Here, PBE+D3(BJ) calculations in VASP 6.6.1 locate the pressure that gives Ga3InSe2S2 (P3m1) a minimum direct gap of 1.23 eV to within 0.02 eV. Runs are possible at 0, 1.5, 3 and 6 GPa only.

The search begins at 0 GPa, which yields 0.94 eV. The opening run takes the outermost setting and falls short of the target. No setting lies further out, so the next candidate is 1.5 GPa. It gives 0.97 eV. Continuing the same way, the search tries 6 GPa, which yields 1.24 eV. With this result inside the tolerance, the search concludes after three runs. The runs, interpolated, reach exactly 1.23 eV at about 5.83 GPa.